Setting the mean nearest-neighbour distance of SiC (zinc blende) by variation of share of C replaced by Ge

A search was made for the share of C replaced by Ge that brought the mean nearest-neighbour distance of SiC (zinc blende) to 2.1680 Å, within 0.0300 Å, using calculations with MACE-MPA-0 in MACE. Only the settings 0, 25, 75 and 100 % were accessible to the calculations.

A first calculation was carried out at 100 % and gave 2.4156 Å. Because the opening run sat at an extreme of the range and its result exceeded the target, the search continued from the one side left open. Setting 75 % was tried next and yielded 2.1493 Å. This value satisfied the tolerance set for the target, and the search finished after two runs in total.